### Selecting from crystals that contain oxygen by effective hole mass

Problem: which of 10 crystals that contain oxygen has an effective hole mass of 1.719 mₑ, within 0.050 mₑ? We calculate the effective hole mass one candidate at a time, with AM05 in SIESTA. Before these calculations, all structures had been relaxed with PBEsol. The table lists the band gap of each candidate. These values come from earlier calculations.

\begin{tabular}{lrr}
\hline
candidate & structure & band gap (eV) \\
\hline
HfSi2SnO8 & Pm & 2.14 \\
ScAuO2 & P6\_3/mmc & 1.87 \\
BaAlGaH2O3 & P-62c & 2.69 \\
TiGeN2O & Cc & 2.53 \\
Mg2SiGeO6 & Cc & 3.30 \\
BaZr2PbO6 & Amm2 & 3.31 \\
HfTiPb2O6 & P4/mmm & 1.65 \\
AlGaO3 & R32 & 3.94 \\
MgZn3O4 & P3m1 & 1.29 \\
LiNbO3 & R3c & 3.38 \\
\hline
\end{tabular}

Among crystals that contain oxygen, a larger band gap mostly goes with a larger effective hole mass. This is known from earlier results. It helps us choose the next candidate.

Step 1: calculate ScAuO2. The result is 0.627 mₑ. That value is too low. A larger band gap should help, so we try LiNbO3 (3.38 eV). The result is 1.853 mₑ. We draw a straight line through the last two results. It reaches the target near a band gap of 3.21 eV. The closest candidate left is Mg2SiGeO6 (3.30 eV), which gives 2.342 mₑ. The rule of thumb fails for Mg2SiGeO6. Its result lies further from the target. The band gap is only a rough guide, and we continue. We are above the target. We therefore move to a smaller band gap. The candidate TiGeN2O has 2.53 eV and gives 1.861 mₑ. A linear estimate from the last two results suggests a band gap of about 2.30 eV. Among those left, HfSi2SnO8 is nearest, at 2.14 eV. Its result is 1.722 mₑ. That is close enough to 1.719 mₑ. This crystal is our answer.